Selecting crystals with the bcc structure by their heat capacity at 300 K: a worked example

This search goes through 8 crystals with the bcc structure to find one with a heat capacity at 300 K of 23.39 J/(K·mol of atoms), within 0.09 J/(K·mol of atoms). Candidates are calculated one by one with PET-OMAD-S, using UPET.

Before choosing, we collect what is already known. Earlier calculations provide the mean nearest-neighbour distance for each candidate:

```
candidate  mean nearest-neighbour distance (Å)
W                                         2.73
Ta                                        2.84
Li                                        2.97
Nb                                        2.84
Cr                                        2.43
Ba                                        4.23
Mo                                        2.71
Sr                                        4.05
```

To decide which candidate to try, we use what is known about crystals with the bcc structure. Earlier results show that those with a larger mean nearest-neighbour distance mostly have a higher heat capacity at 300 K. The first calculation is for Sr and gives 25.64 J/(K·mol of atoms). Too high. Following the rule of thumb, we pick W, with a smaller mean nearest-neighbour distance of 2.73 Å. The result is 24.00 J/(K·mol of atoms). To lower the result, we choose a smaller mean nearest-neighbour distance. The candidate Cr (2.43 Å) gives 22.48 J/(K·mol of atoms). From the last two results, a straight line points to a mean nearest-neighbour distance near 2.61 Å. Mo is nearest among those left, with 2.71 Å, and gives 23.45 J/(K·mol of atoms). This result is within the tolerance, so this is the crystal being sought.